This part of the data set asks at which thickness of a film with (110) faces the ionisation energy of BaTe (rock salt) reaches 4.448 eV, within 0.010 eV. The answer comes from calculations with HSE06@PBE in GPAW. The crystal structures had been relaxed with PBE before these calculations were made. Within this data set, results can only be looked up at 7.5, 12.5, 17.5 and 22.6 Å.

Starting at 12.5 Å, the calculation gives 4.330 eV. That is too low, but one result alone does not tell which way to move. So the next run is at 17.5 Å, which gives 4.421 eV.

Moving further in the same direction, the run at 22.6 Å gives 4.449 eV. This meets the target of 4.448 eV within the tolerance. The search took three runs in total.